TaPb2BiO6 (P4/mmm): adjusting the pressure to obtain a set lattice parameter c

This search looked for the pressure that gave TaPb2BiO6 (P4/mmm) a lattice parameter c of 8.6251 Å, within 0.0200 Å. The lattice parameter c was calculated with CHGNet 0.3.0, using the chgnet package. For this question, the available settings were 0, 3, 6 and 12 GPa, and each run used one of these values.

The first setting tried was 12 GPa, and the result was 8.2973 Å. At this point the value was too low. From physics, pressure usually shortens the lattice parameters. Following this, 6 GPa was run next and gave 8.4207 Å. The direction was right but the step was too small. A run further on, at 0 GPa, gave 8.6183 Å. As this was close enough to 8.6251 Å, the search was finished.